**A search of crystals that contain indium for a specified minimum direct gap**

We sought, among 12 crystals that contain indium, a crystal with a minimum direct gap of 0.21 eV to within 0.03 eV. Candidates were calculated one after another with PBEsol+D3 using GPAW. Prior to these calculations, the geometries were relaxed with PBE+D3(BJ).

The following table gives the known mean atomic mass of each candidate.

| candidate | structure | mean atomic mass (u) |
|---|---|---|
| GaIn3Se4 | P2_1/m | 91 |
| InSe | C2/m | 97 |
| In2SeS | P-3m1 | 85 |
| GaIn3S4 | P3m1 | 68 |
| InClO | Pmmn | 55 |
| InSe | R3m | 97 |
| In4Se3S | P3m1 | 91 |
| In6Te2Se3S | Cm | 101 |
| InS | R3m | 73 |
| GaInSe2 | P-6m2 | 86 |
| GaInTeSe | R3m | 98 |
| InTe | R3m | 121 |

Earlier results for crystals that contain indium show that those with a higher mean atomic mass mostly have a smaller minimum direct gap. This trend was used to guide the choice among the candidates.

1. The first candidate, InS, gives a minimum direct gap of 0.63 eV.
2. As the result exceeds the target, we turned to a crystal with a higher mean atomic mass, namely In2SeS (85 u), which yields 0.42 eV.
3. To lower the result, we selected a crystal with a higher mean atomic mass: GaIn3Se4, at 91 u. Its calculation yields 0.31 eV.
4. The value lies above the target. The next candidate, InSe (C2/m), has a higher mean atomic mass of 97 u and gives 0.92 eV.
5. Contrary to the rule of thumb, the result for InSe (C2/m) moved away from the target, indicating that the mean atomic mass is not the only factor. With the value above the target, the search moved to In6Te2Se3S, a crystal with a higher mean atomic mass (101 u), which gives 0.21 eV.

As this value matches the target within the tolerance, the search ends with this crystal, after five runs in total.